# Searching crystals that contain indium for a crystal with the band gap I need

Here 9 crystals that contain indium are screened for a band gap of 2.58 eV, with a tolerance of 0.10 eV, by calculating one candidate after the other with r2SCAN in VASP 6.6.1. Before these calculations, all structures had been relaxed with LDA.

For all candidates the mean atomic mass is known in advance, as shown in the following table.

<table>
<tr><th>candidate</th><th>mean atomic mass (u)</th></tr>
<tr><td>InTlCo4 (P-6m2)</td><td>92.5</td></tr>
<tr><td>In2CuAgPt4 (P4/mmm)</td><td>147.7</td></tr>
<tr><td>Sc2AlInO6 (R3)</td><td>32.8</td></tr>
<tr><td>AlIn3O6 (R3)</td><td>46.7</td></tr>
<tr><td>Al2In8SbAs3P6 (Pm)</td><td>75.2</td></tr>
<tr><td>In3Au (P4_2/mnm)</td><td>135.4</td></tr>
<tr><td>AlInSbN (R3m)</td><td>69.4</td></tr>
<tr><td>Ga7InP8 (P3m1)</td><td>53.2</td></tr>
<tr><td>GaIn2P3 (Imm2)</td><td>65.4</td></tr>
</table>

Earlier results for crystals that contain indium show that those with a higher mean atomic mass mostly have a smaller band gap, which helps guide the choice of the next candidate. Sc2AlInO6 was calculated first and gives a band gap of 4.71 eV. The result is too high, so a crystal whose mean atomic mass is higher comes next. That is InTlCo4 (92.5 u), which gives 0.00 eV. A linear estimate from the last two results points to a mean atomic mass of roughly 59.8 u. The nearest remaining crystal is GaIn2P3 (65.4 u), and its result is 1.50 eV. A straight line through the last two results puts the target at a mean atomic mass of about 45.9 u. Of the remaining candidates, AlIn3O6 comes closest at 46.7 u, and it gives 2.60 eV. This crystal fits the requirement, so no further candidates need to be checked.